# Finding a chosen elastic constant C11 among crystals that contain magnesium

Question: which of 10 crystals that contain magnesium has an elastic constant C11 of 99.9 GPa, within 7.0 GPa? The elastic constant C11 is calculated for one candidate at a time, with PBEsol in VASP.

The table below gives the formation energy of the candidates as found in earlier calculations.

```
candidate,structure,formation energy (eV/atom)
MgIn4CdO8,F-43m,-1.74
MgCdO2,R3m,-1.82
MgIr2O4,spinel,-1.06
NaNdMgHg,F-43m,-0.13
MgZnSe2,P6_3mc,-0.92
Mg6WSeO12,R-3,-2.33
K2MgH4,I4/mmm,-0.29
MgInNi2,Heusler,-0.21
MgZn2CdO4,P3m1,-1.64
MgIn2GeN4,I-4,-0.34
```

For crystals that contain magnesium, earlier results link a higher formation energy with a lower elastic constant C11 in most cases. Candidates are picked with this in mind.

Run 1 is Mg6WSeO12. Result: 251.9 GPa. To bring the value down, MgIn2GeN4 is chosen (formation energy −0.34 eV/atom, higher). Result: 194.9 GPa. The result is above target. Next comes NaNdMgHg, whose formation energy is higher at −0.13 eV/atom, and it gives 37.0 GPa. A straight line through the last two results puts the target at a formation energy of about −0.21 eV/atom. Nearest among those left is MgInNi2 (−0.21 eV/atom), which gives 140.6 GPa. Nothing found. The rule and the results so far put the wanted formation energy between −0.21 eV/atom and −0.13 eV/atom. No candidate left untried lies in that window. Nearest was MgInNi2, at 140.6 GPa.